The biaxial strain in the (001) plane is sought at which the volume per atom of ZrO2 (Pca2_1) reaches 11.323 Å³, within 0.030 Å³. This is answered by calculations with rigid-ion Morse in LAMMPS 22 Jul 2025. Calculations can be carried out at -3, -2, -1 and 0 %, and at no other settings.

The starting point is −3 %. There, 10.957 Å³ is found. The present value is too low. The side to search is set by a known relation: stretching a crystal usually gives it more volume. Accordingly −1 % is used. It yields 11.258 Å³. The last step went the right way, but not far enough. So 0 % is tried, further on. It gives 11.414 Å³. No setting meets the tolerance. The target of 11.323 Å³ lies between the results of −1 % and 0 %, which are neighbours among the available settings. Neither result is close enough. The nearest is obtained with −1 %, at 11.258 Å³. A straight line between the two results reaches the target at about −0.6 %.

A summary of every run is given in the following table, in the order of calculation.

```
strain (%)  volume per atom (Å³)
−3                        10.957
−1                        11.258
0                         11.414
```